**Finding the share of Br replaced by Cl at which CuBr (zinc blende) reaches a target density**

Which share of Br replaced by Cl gives CuBr (zinc blende) a density of 5.48 g/cm³, allowing 0.05 g/cm³? The answer comes from calculations with PBEsol, run in Quantum ESPRESSO. Runs can only be done at 0, 25, 50, 75 and 100 %. Nothing in between is available.

Starting at 100 %, the calculation returns 4.46 g/cm³. Run 1 was at an end of the available range. The value was too low. The search continues on the one remaining side. Setting 75 % gives 4.74 g/cm³. A straight line through the two latest runs crosses the target at about 9 %. The run at 0 %, nearest to this, gives 5.46 g/cm³. The target of 5.48 g/cm³ is met within the tolerance, and the search finishes after three runs.